This section determines the share of Li replaced by Na for which Li2Se (antifluorite) attains a lattice parameter a of 5.8752 Å, to within 0.0400 Å, using LDA calculations in SIESTA 5.4.2. The calculations are possible at the settings 0, 12.5, 50, 87.5 and 100 % and at no others.

Starting at 87.5 %, the calculation returns 6.5878 Å.

Because the result is too high and a single run cannot reveal the direction to take, a further calculation follows at 50 %. It gives 6.3477 Å.

The change was in the right direction, though too small, and the setting is therefore taken further, to 12.5 %. The result is 6.0112 Å.

The last step went in the right direction but not far enough, so the next run is made further on, at 0 %. It gives 5.8855 Å.

This is within the tolerance, and the search ends here after four runs.